Which of 8 crystals of space group F-43m that contain molybdenum has a maximum zone-centre phonon frequency without LO shift of 247.2 cm⁻¹, within 9.0 cm⁻¹? We calculate the maximum zone-centre phonon frequency without LO shift for one candidate at a time, with PBEsol in the unnamed plane-wave code. Here are the candidates with their mean atomic mass, which is already known.

| candidate | mean atomic mass (u) |
|---|---|
| CsCuMoS4 | 60.09 |
| TaAlWMo | 121.93 |
| ZrTiIrMo | 106.82 |
| CsHgMoS4 | 79.67 |
| TiNbMo2 | 83.17 |
| TaW2Mo | 161.15 |
| TiTaIrMo | 129.25 |
| TaWMo2 | 139.17 |

Among crystals of space group F-43m that contain molybdenum, a higher mean atomic mass mostly goes with a lower maximum zone-centre phonon frequency without LO shift, according to earlier results. The search uses this to pick the next candidate.

TaAlWMo comes first. It gives 320.0 cm⁻¹.

That is too high. So the next crystal should have a higher mean atomic mass. We pick TaWMo2, with 139.17 u. It gives 235.8 cm⁻¹.

A linear estimate points to a mean atomic mass near 136.84 u. The nearest remaining candidate is TiTaIrMo, with 129.25 u. Its result is 249.8 cm⁻¹.

This is the crystal the search was looking for.